### Matching a prescribed Young's modulus within a set of crystals of space group P3m1 that contain sulfur

To find which of 11 crystals of space group P3m1 that contain sulfur reaches a Young's modulus of 45.30 GPa within 1.00 GPa, the candidates are calculated one by one with PET-MAD-S 1.6 in UPET 0.3.1.

The table below lists the mean nearest-neighbour distance of each candidate, taken from earlier calculations.

| candidate | mean nearest-neighbour distance (Å) |
|---|---|
| Cu2SeS | 2.27 |
| ZnPbSeS | 2.52 |
| Cd8Te4SeS3 | 2.64 |
| Mg2Cd4Se3S3 | 2.54 |
| Mg4TeSe2S | 2.56 |
| Zn2Hg4Te3S3 | 2.58 |
| CdHgSeS | 2.60 |
| MgZn2SeS2 | 2.37 |
| Hg4TeS3 | 2.60 |
| Zn3TeSeS | 2.43 |
| MgZnCd2S4 | 2.43 |

For crystals of space group P3m1 that contain sulfur, earlier results indicate that a larger mean nearest-neighbour distance usually comes with a lower Young's modulus. The search uses this as a guide. First, Cu2SeS is calculated, giving a Young's modulus of 52.54 GPa. To bring the value down, the next candidate is MgZn2SeS2, whose mean nearest-neighbour distance is larger at 2.37 Å. The result is 71.28 GPa. The result for MgZn2SeS2 moved away from the target, against the rule of thumb, so mean nearest-neighbour distance is not all that counts. The search continues. Since the value is too high, a crystal with a larger mean nearest-neighbour distance is chosen next. This is Zn2Hg4Te3S3, with 2.58 Å, and it gives 41.17 GPa. Drawing a straight line through the last two results places the target near a mean nearest-neighbour distance of 2.55 Å. The closest remaining candidate is Mg2Cd4Se3S3, with 2.54 Å, which yields 44.87 GPa. This crystal is therefore the one that was sought.